**Finding the pressure that gives TaBi2SbO10 (P4mm) a chosen lattice parameter a**

Goal: a lattice parameter a of 5.430 Å for TaBi2SbO10 (P4mm), within 0.001 Å, by choosing the pressure. Method: PBEsol, run in VASP. Only the settings 0, 1.5, 3 and 4.5 GPa are open to us.

The starting point is 1.5 GPa. There the value is 5.438 Å.

So far the value is too high. We know that pressure usually shortens the lattice parameters. The search therefore moves to 3 GPa. The result is 5.433 Å.

A linear estimate from the last two runs points to about 3.9 GPa. The closest setting we can use is 4.5 GPa. The result there is 5.430 Å.

That result is close enough to the target of 5.430 Å. The search stops here.

The runs above are summarized in the table below. They appear in the order in which they were made.

| pressure (GPa) | a (Å) |
|---|---|
| 1.5 | 5.438 |
| 3 | 5.433 |
| 4.5 | 5.430 |